Finding the pressure that gives Li4ZnCd3As4 (P-43m) its desired density

At which pressure does the density of Li4ZnCd3As4 (P-43m) reach 5.51 g/cm³, within 0.03 g/cm³? Calculations with PBE+D3 in CP2K 2026.2 are used to answer this question. Within this study, a crystal can be computed at 0, 2, 4 and 6 GPa only.

Starting at 0 GPa gives a value of 5.15 g/cm³. It is well established that pressure raises the density. As the current result was too low, the setting 2 GPa was the sensible next choice, and it returned 5.34 g/cm³. The two latest results, joined by a straight line, suggest about 3.8 GPa. At 4 GPa, the closest available value, the calculation gives 5.50 g/cm³. The result falls within the tolerance, which concludes the search.

For reference, all of the runs discussed so far are collected in the following table, in the sequence in which they were made.

```
pressure (GPa)  density (g/cm³)
0                          5.15
2                          5.34
4                          5.50
```